## Biaxial strain in the (100) plane as a control parameter for the minimum direct gap of Mo4Se3S5 (Cm)

This section determines the biaxial strain in the (100) plane at which the minimum direct gap of Mo4Se3S5 (Cm) equals 1.236 eV to within 0.010 eV, using PBE+D3(BJ) calculations in GPAW 26.7.0. Calculations can be carried out only at -3.6, -2.4, -1.2 and 0 %.

At 0 %, the first calculation yields 1.300 eV. The search began at an extreme of the available settings. The value obtained there was too high, which leaves only settings on one side. Of these, -1.2 % is taken next and gives 1.235 eV. The target, 1.236 eV, is thus reached within the tolerance after two runs.